The task is to find the pressure that brings the lattice parameter a of LaC2 (I4/mmm) to 3.74 Å, within 0.01 Å. Each run is a calculation with PBEsol in the unnamed code. The allowed settings are 0, 4, 8 and 12 GPa, and no others.

We begin at 0 GPa. The result is 3.89 Å. The value so far is too high. We know that pressure usually shortens the lattice parameters. This tells us which side to search. The next setting is 8 GPa, and it gives 3.79 Å. A straight line through the last two runs reaches the target at about 12.0 GPa. The nearest available setting is 12 GPa. It gives 3.75 Å. This is within the tolerance. The search ends here.